Finding the biaxial strain in the (111) plane at which YZn (CsCl type) reaches a given volume per atom

Aim: find the biaxial strain in the (111) plane at which YZn (CsCl type) has a volume per atom of 23.14 Å³ (tolerance 0.07 Å³). Method: PBE, run in CP2K. Possible settings for the runs: -2, -1, 0, +1 and +2 % only.

Run 1, at 0 %, gives 22.99 Å³. The result is too low, and stretching a crystal usually gives it more volume. Moved to +1 % accordingly, which gives 23.33 Å³. Between 0 % and +1 % there is no further setting, and the target of 23.14 Å³ sits between them. Neither result is within tolerance. Nearest: 0 %, giving 22.99 Å³. Interpolating linearly gives about +0.4 %.